The task is to determine at which thickness of a film with (110) faces the density of states near the Fermi level of RuSi (CsCl type) comes to 0.410 states/eV per atom within 0.010 states/eV per atom. Each run is a PBEsol calculation in VASP 6.6.1. Runs are available only at 6.2, 8.2, 10.3 and 12.4 Å, and no intermediate settings may be used.

The first run, at 6.2 Å, gives 0.525 states/eV per atom.

The value from the first run, made at an extreme setting, is too high. Because no setting lies further out on that side, the search must turn toward the others, and the next run, with 8.2 Å, gives 0.404 states/eV per atom.

That is close enough to 0.410 states/eV per atom to meet the tolerance, and the search is therefore finished.